Finding the pressure that gives Sc2InN3 (P-3m1) the wanted density

Goal: find the pressure at which Sc2InN3 (P-3m1) has a density of 5.81 g/cm³, give or take 0.01 g/cm³. Method: MS2 in VASP 6.6.1. The runs are limited to the following settings: 0, 1.5, 3 and 4.5 GPa.

At 0 GPa the result is 5.77 g/cm³.

Pressure raises the density. Given that the value is too low, 1.5 GPa is the sensible next setting, and it gives 5.81 g/cm³.

This one is inside the tolerance, and the search ends with two runs.